Calculations with PBEsol in VASP determine the biaxial strain in the (001) plane at which the band gap of Si3SnO8 (Pmmm) comes to 2.7 eV, within 0.1 eV. Runs can be performed at -2, -1, 0, +1 and +2 % and at no other setting.

The search begins at 0 %, giving 3.0 eV. Since the result is too high and the direction is not yet known, a second run at -2 % follows, giving 3.6 eV. A straight line through the last two runs reaches the target at about +1.0 %. The nearest available setting, +1 %, gives 2.8 eV. This meets the target within the tolerance, and no further runs are needed.

All runs described above, in order of execution:

| strain (%) | band gap (eV) |
|---|---|
| 0 | 3.0 |
| -2 | 3.6 |
| 1 | 2.8 |